Which strain along [110] under uniaxial stress brings SiGe (I-4m2) to the target band gap?

The aim is to find the strain along [110] under uniaxial stress at which SiGe (I-4m2) reaches a band gap of 0.73 eV, to within 0.01 eV. We use G0W0@PBE calculations, run in VASP. The geometries come from an earlier relaxation with PBEsol. The settings we can compute are limited to 0, +1, +2 and +3 %.

The first run, at 0 %, gives 0.93 eV.

A first run at the outermost setting gave a value that was too high. The only way to go from there is toward the other end, so we tried +2 % next and got 0.80 eV.

The linear estimate from the last two runs is about +3.1 %. The nearest setting we can use is +3 %, and it gives 0.73 eV.

This meets the target of 0.73 eV within the tolerance, so no further runs are needed.